# Matching a required band gap within crystals of space group P3_121

Among 12 crystals of space group P3_121, which one has a band gap of 4.7 eV to within 0.2 eV? I find out by calculating candidates one by one with LDA, in VASP 6.6.1. The mean nearest-neighbour distance of each candidate is known from earlier calculations and is listed below.

| candidate | mean nearest-neighbour distance (Å) |
|---|---|
| SnO2 | 1.947 |
| SiO2 | 1.613 |
| TaGaO4 | 1.816 |
| BPO4 | 1.466 |
| Se | 2.451 |
| HfO2 | 1.924 |
| GaNO4 | 1.447 |
| TiO2 | 1.796 |
| GaAsO4 | 1.718 |
| Te | 2.913 |
| GaPO4 | 1.580 |
| AlPO4 | 1.563 |

In earlier results for crystals of space group P3_121, crystals with a larger mean nearest-neighbour distance mostly had a smaller band gap. I rely on this when picking the next candidate. For SiO2, the first candidate, the result is 5.8 eV. To bring the value down I take TaGaO4, whose mean nearest-neighbour distance of 1.816 Å is larger. It yields 4.5 eV. This crystal fits 4.7 eV, and it ends the search after two runs.